The question is which of 9 bromine-doped crystals that contain selenium has a substitution energy of 0.09 eV, within 0.02 eV. We calculate the substitution energy one candidate at a time with MACE-MPA-0 in MACE.

Earlier calculations give the following distance to the site's neighbours for each candidate.

| candidate | crystal structure | defect | mean distance to neighbours (Å) |
|---|---|---|---|
| Mg2Cd4Se3S3 | P-3m1 | Br-doped, cell of 36 atoms | 2.92 |
| SbAsTe2Se | C2 | Br-doped, cell of 30 atoms | 3.33 |
| Cd3Hg3Se4S2 | P3m1 | Br-doped, cell of 36 atoms | 3.02 |
| GeSnTeSe | R3m | Br-doped, cell of 28 atoms | 3.02 |
| MgZnSe2 | P3m1 | Br-doped, −0.8% biaxial strain in the (0001) plane, cell of 36 atoms | 2.74 |
| Ag2HgSnSe2S2 | C2 | Br-doped, cell of 32 atoms | 3.00 |
| KNaLi2Se2 | P4mm | Br-doped, cell of 24 atoms | 2.76 |
| TaSeS | – | Br-doped, sheet, cell of 36 atoms | 2.75 |
| Sn3Te2Se | P-3m1 | Br-doped, cell of 24 atoms | 3.20 |

Among bromine-doped crystals that contain selenium, those with a larger distance to the site's neighbours mostly have a lower substitution energy, judging by earlier results. That shapes which candidate we try. Our first run is on Br-doped Ag2HgSnSe2S2, which gives -0.49 eV. The result is below target, so a smaller distance to the site's neighbours is called for. Br-doped MgZnSe2 has 2.74 Å and comes out at 0.08 eV. So this is the one, and the search ends here.